Which of these 12 crystals that contain sodium has an effective hole mass of 0.93 mₑ, to within 0.10 mₑ? We find out by calculating candidates one after another with PBE+D4 in CP2K 2026.2. For each candidate, the band gap from earlier calculations is listed below.

| candidate | structure | band gap (eV) |
|---|---|---|
| Rb3NaBr4 | Pm-3m | 3.745 |
| K2NaSbS4 | I-42m | 1.930 |
| Na4SrTe2F2 | P4/mmm | 0.565 |
| RbNa3Br4 | Pm-3m | 3.631 |
| NaAgO | I4/mmm | 1.212 |
| NaLiC2 | Imm2 | 3.689 |
| NaSrIn3P4 | P-43m | 0.336 |
| NaBiO2 | C2/c | 0.867 |
| NaBrO3 | P2_13 | 4.062 |
| KNa2SbS4 | I-42m | 1.761 |
| NaCaIn3P4 | P-43m | 0.591 |
| NaIO3 | P2_13 | 3.173 |

Earlier work on crystals that contain sodium gives a useful rule of thumb: larger band gap, mostly larger effective hole mass. That is what steers the next pick.

Starting with KNa2SbS4, we get an effective hole mass of 1.06 mₑ.

The result is above target, so a smaller band gap is called for. NaAgO has 1.212 eV and comes out at 2.86 mₑ.

NaAgO moved us further from the target, contrary to the rule of thumb. So band gap alone does not decide it, and we continue. Since the value is too high, we try Na4SrTe2F2, which has a smaller band gap of 0.565 eV. Result: 0.99 mₑ.

That matches the target of 0.93 mₑ, and the search ends with this crystal.